# Screening crystals that contain nitrogen for a target mean nearest-neighbour distance

Task: find which of 13 crystals that contain nitrogen has a mean nearest-neighbour distance of 2.24 Å, within 0.02 Å. The mean nearest-neighbour distance is calculated for one candidate at a time, with TPSS in VASP. The search starts from the known mean atomic mass of each crystal, listed here.

```
candidate   structure  mean atomic mass (u)
Hf4CN3          Pm-3m                 96.00
AlIn3B2N6        P31m                 39.76
V4CN3           Pm-3m                 32.23
ZrRuN2          P-6m2                 55.08
GaIn2N3        I4/mmm                 56.90
TaNb2V3N6         P-6                 50.30
WN            WC type                 98.92
Ti2Nb2CN3        Cmmm                 41.95
Al3Ga2InN6         Pm                 34.94
GaIn7N8          Pmm2                 61.59
YGaN2           P-4m2                 46.66
GaInAsN          P3m1                 68.37
ZnSiN2           P3m1                 30.37
```

In earlier results for crystals that contain nitrogen, mean atomic mass and mean nearest-neighbour distance mostly rise together. A higher mean atomic mass points to a larger mean nearest-neighbour distance. The next candidate is picked on that basis.

GaIn7N8 is calculated first and gives 2.12 Å. Below target. Next candidate: Hf4CN3, whose mean atomic mass is higher at 96.00 u. Result: 2.28 Å. Too high. Next is a crystal with a lower mean atomic mass: GaInAsN, at 68.37 u. It gives 2.25 Å. This is the crystal that was looked for. The search ends after three runs.